**Search for the biaxial strain in its plane at which SiGeSn2Se8 (single layer) reaches a target film height**

It is to be determined at which biaxial strain in its plane the film height of SiGeSn2Se8 (single layer) reaches 3.07 Å, within 0.01 Å. This is answered by calculations with PW91 in GPAW. Only the settings 0, +1.2, +2.4 and +4.8 % are available for runs.

Starting at 0 %, the first result is 3.13 Å. Because the first run was placed at the end of the available range and its value was too high, the search is restricted to the settings on one side. The next run uses +1.2 %, and 3.10 Å is obtained.

From a linear estimate based on the last two results, the target is expected near +2.4 %. The closest setting that can be used is +2.4 %, where 3.07 Å is obtained. With this result inside the tolerance, the search is complete after three runs.